We look among 12 crystals of two elements for one with a volume per atom of 11.38 Å³, within 0.70 Å³. The volume per atom is calculated for one candidate at a time, with PBE in VASP 6.6.1.

Below, each candidate appears with its known mean atomic mass.

| candidate | structure | mean atomic mass (u) |
|---|---|---|
| Ag2B3 | P-3m1 | 49.6 |
| Si4P | I4/mmm | 28.7 |
| Si4C | I4/mmm | 24.9 |
| ZnPt | P4/mmm | 130.2 |
| Ge7I | R-3m | 79.4 |
| MoH6 | I4/mmm | 14.6 |
| BBi3 | P6_3/mmc | 159.4 |
| SbAs | R3m | 98.3 |
| CdHg | Cmmm | 156.5 |
| Be2S | P6/mmm | 16.7 |
| TlSe2 | P6/mmm | 120.8 |
| Si5Se | P-62m | 36.6 |

Among crystals of two elements, those with a higher mean atomic mass mostly have a larger volume per atom, according to earlier results. The search uses this trend.

We start with Si4P. It gives 16.88 Å³.

Since the value is too high, we try MoH6. Its mean atomic mass of 14.6 u is lower. The result is 6.72 Å³.

Linear estimate: a mean atomic mass of about 21.1 u. Nearest remaining candidate: Si4C, at 24.9 u. Result: 12.44 Å³.

A straight line gives about 23.0 u for the mean atomic mass. Among the remaining crystals, Be2S (16.7 u) is nearest. The result is 11.75 Å³.

The tolerance is met. The search is complete after four runs.